**Searching among films that contain aluminium for a target ionisation energy**

To find the crystal among 10 films that contain aluminium whose ionisation energy is 5.956 eV, within 0.080 eV, the candidates were calculated one by one with SIESTA at the PBE level. For the structures, I used geometries that had been relaxed earlier with LDA.

Earlier calculations provide the band gap of all the candidates, and these values are collected in the following table.

| candidate | crystal structure | film | band gap (eV) |
|---|---|---|---|
| AlIn4As2P3(11-20) | R3m | 6.2 Å | 0.53 |
| ScAlN2(11-20) | P-6m2 | 7.0 Å | 1.26 |
| AlGa4As3P2(11-20) | R3m | 3.9 Å | 1.78 |
| ScAlO3(11-20) | R3c | 5.0 Å | 4.06 |
| Sc2AlIn3N6(010) | C2/m | 9.5 Å | 0.69 |
| AlInSbAs(11-20) | P3m1 | 4.3 Å | 1.63 |
| Al3BAs4(11-20) | R3m | 7.7 Å | 0.89 |
| Al4InSbAs4(010) | Imm2 | 4.1 Å | 1.50 |
| GaAlSb2(11-20) | R3m | 8.6 Å | 0.68 |
| Ga3AlAs4(010) | Cm | 7.9 Å | 1.55 |

Since earlier results for films that contain aluminium show that a larger band gap generally comes with a higher ionisation energy, this was used as a guide in the search. Starting with ScAlN2(11-20), the ionisation energy comes out as 3.155 eV. Because the last result is too low, ScAlO3(11-20) was taken next, as its band gap of 4.06 eV is larger, and the calculation gives 6.400 eV. Because the last result is too high, AlGa4As3P2(11-20) was taken next, as its band gap of 1.78 eV is smaller, and the calculation gives 5.315 eV. After three runs, the search ends without a match. Judging from the results so far and the rule that guided the search, the crystal we are looking for should have a band gap between 1.78 eV and 4.06 eV, yet none of the candidates still untried falls in that range. The closest result came from ScAlO3(11-20), with 6.400 eV.